This example shows how to search 10 crystals of space group I-42d for a static permittivity of 5.03, to within 0.30, by calculating the static permittivity of one candidate at a time with r2SCAN+D3(BJ)-ATM in the unnamed code.

The table below lists the band gap of each candidate, taken from earlier calculations.

| candidate | band gap (eV) |
|---|---|
| GeO2 | 4.58 |
| Ga2SbP | 1.27 |
| MgSiP2 | 1.58 |
| CdSiP2 | 1.58 |
| SnO2 | 2.91 |
| MgSiAs2 | 1.49 |
| AgGaS2 | 1.61 |
| CO2 | 8.60 |
| Ga2AsP | 1.71 |
| AgPN2 | 2.40 |

Earlier results for crystals of space group I-42d show that those with a larger band gap mostly have a lower static permittivity. We use this to guide our choice. First, CdSiP2: the calculation gives 12.00. Too high. Following the rule of thumb, we move to a larger band gap and try GeO2 (4.58 eV), which gives 4.93. This is close enough, so this crystal is our answer after two runs.